Tuning the strain normal to the plane of Na4SeS (P4/mmm) by biaxial strain in the (001) plane

At which biaxial strain in the (001) plane does the strain normal to the plane of Na4SeS (P4/mmm) come to 0.53 %, to within 0.10 %? This question is addressed through PET-MAD-S 1.6 calculations carried out in UPET 0.3.1. The runs are restricted to -2, -1, +1 and +2 %, and no other settings are available.

The initial run was made at +2 % and produced −1.11 %.

It is established that a crystal that is stretched in a plane usually gets thinner across it. Given that the value so far is too low, the next setting to examine is −1 %, and its result is 0.58 %.

The search is therefore complete, having required two runs in total.